Among 9 crystals of space group R3m, a crystal with an effective electron mass of 0.211 mₑ, within 0.020 mₑ, was sought. Candidates were calculated one after another with RPBE in GPAW 26.7.0. The geometries used here came from an earlier relaxation with PBE.

The band gap of each candidate was known from earlier calculations and is listed in the table below.

| candidate | band gap (eV) |
|---|---|
| LiInS2 | 0.796 |
| NaLaSeO | 2.261 |
| GaAlAs2 | 0.776 |
| K2TaNbO6 | 2.288 |
| LiGaS2 | 0.819 |
| AlInAs2 | 0.507 |
| ZnPbTe2 | 0.793 |
| GaCuPCl | 1.466 |
| ZrHfPb2O6 | 3.113 |

Since earlier results for crystals of space group R3m had mostly paired a larger band gap with a larger effective electron mass, this relation was used to pick the next candidate. First, GaAlAs2 was calculated, giving 0.056 mₑ. This was too low, so a crystal with a larger band gap came next: LiGaS2, with 0.819 eV. It gave 0.216 mₑ. This crystal was the one sought, and no further candidates were examined.